## Screening films with (110) faces for a target ionisation energy

Goal: find which of 11 films with (110) faces has an ionisation energy of 5.31 eV, within 0.10 eV. We calculate the ionisation energy one candidate at a time with r2SCAN in VASP. Before these calculations, another method, PBEsol, relaxes the crystal structures. Earlier calculations give the band gap for each candidate, listed in the table below.

| candidate | crystal structure | film | band gap (eV) |
|---|---|---|---|
| SnSeS(110) | I4_1md | 5.3 Å | 1.075 |
| SiC(110) | zinc blende | 7.7 Å, H-capped | 2.442 |
| GaSb(110) | zinc blende | 17.3 Å | 0.676 |
| PbS(110) | rock salt | 14.6 Å | 0.206 |
| CdO(110) | zinc blende | 9.0 Å | 0.745 |
| MgSiN2(110) | – | 10 Å, Mg at the surface | 3.141 |
| AlB2N3(110) | – | 8 Å, Al at the surface | 0.334 |
| GeS2(110) | I-42d | 9.8 Å | 2.315 |
| Si2N2O(110) | Cmc2_1 | 9.4 Å | 4.217 |
| MgS(110) | rock salt | 20.1 Å | 2.335 |
| CsKS(110) | half-Heusler | 8.2 Å | 2.098 |

Among films with (110) faces, a larger band gap mostly goes with a higher ionisation energy, according to earlier results. The search uses this to pick candidates. We begin the search at AlB2N3(110), which yields 2.82 eV. The result lies below the target. Next is MgSiN2(110), whose band gap is larger (3.141 eV), and it yields 5.54 eV. A straight line through the last two results puts the target at a band gap of about 2.904 eV. Of the candidates left, SiC(110) comes nearest (2.442 eV) and gives 5.33 eV. The result meets the target of 5.31 eV, so this crystal is the answer.